Which of 10 crystals that contain carbon has a minimum direct gap of 5.3 eV, within 0.1 eV? We calculate the minimum direct gap for one candidate at a time with rSCAN in GPAW. The crystal structures had been relaxed beforehand with PBE.

Each candidate's mean atomic mass is known in advance, as the following table shows.

| candidate | structure | mean atomic mass (u) |
|---|---|---|
| TiC | zinc blende | 30 |
| SiCO4 | Cmmm | 17 |
| SiC | wurtzite | 20 |
| Si5GeC4 | I-4 | 26 |
| SnC | zinc blende | 65 |
| GeSe4C | Cc | 67 |
| ZrSi2C3 | P6_3mc | 31 |
| Na2CO3 | C2/m | 18 |
| Li2CO3 | C2/m | 12 |
| SnC | wurtzite | 65 |

Earlier results for crystals that contain carbon show that those with a higher mean atomic mass mostly have a smaller minimum direct gap, which helps guide the choice here.

First up is Na2CO3, which gives 4.5 eV. The value falls short, so we move to Li2CO3, with a lower mean atomic mass of 12 u, and obtain 5.3 eV. So this crystal is the one sought, found in two runs.